The task is to pick out, from 15 films with (110) faces that contain tungsten, one with a density of states near the Fermi level of 1.01 states/eV per atom within 0.03 states/eV per atom. The candidates are calculated singly with r2SCAN in the unnamed code. For each candidate, the mean nearest-neighbour distance is known from calculations done before. The values are:

```
candidate	crystal structure	film	mean nearest-neighbour distance (Å)
WMoN2(110)	Pmm2	5.0 Å	2.0654
In3W2(110)	–	13 Å, W at the surface	2.8600
Ta10CuRuW8(110)	–	9 Å, Cu at the surface	2.7045
WP2(110)	C2/m	8.7 Å	2.3700
Ta5RuW4(110)	P4/mmm	9.0 Å	2.7040
NiW(110)	P4/mmm	7.5 Å	2.5238
Ta10CoRuW8(110)	–	9 Å, Co at the surface	2.6896
WO2(110)	P4_2/mnm	7.0 Å	1.9407
NbWO2(110)	–	8 Å, W at the surface	2.0750
Ta3W2C5(110)	–	8 Å, W at the surface	1.9995
WMoN(110)	P2/m	9.9 Å	2.1024
Ta4WMo5(110)	P4/mmm	4.5 Å	2.6299
W3SeO5(110)	–	10 Å, Se at the surface	2.0237
Nb4WMo5(110)	P4/mmm	6.8 Å	2.7205
Ti5Ru4W(110)	P4/mmm	8.6 Å	2.5925
```

We lean on earlier results for films with (110) faces that contain tungsten, in which a larger mean nearest-neighbour distance mostly goes together with a higher density of states near the Fermi level.

Starting with Ta5RuW4(110), we get a density of states near the Fermi level of 0.77 states/eV per atom. Since we fell short, the next candidate is In3W2(110), whose mean nearest-neighbour distance is larger at 2.8600 Å. It comes out at 1.00 states/eV per atom. That matches the target of 1.01 states/eV per atom, so this crystal is our answer and the search is done.